This part of the work searches over biaxial strain in the (001) plane for AlCuTe2 (I-42d) until its volume per atom matches 27.454 Å³ to within 0.030 Å³, using HSE06 calculations in the unnamed code. For now, the set of settings we can run is limited to -2.4, -1.6, -0.8 and 0 %.

We started at 0 % and got 27.656 Å³.

Our current value is too high, and stretching a crystal usually gives it more volume. That tells us which side to search, so the next setting was -1.6 %, giving 27.250 Å³.

The linear estimate from the two most recent runs is about -0.80 %, so we went to the nearest available setting, -0.8 %. That gives 27.456 Å³.

This meets the target: -0.8 % gives 27.456 Å³, after three runs.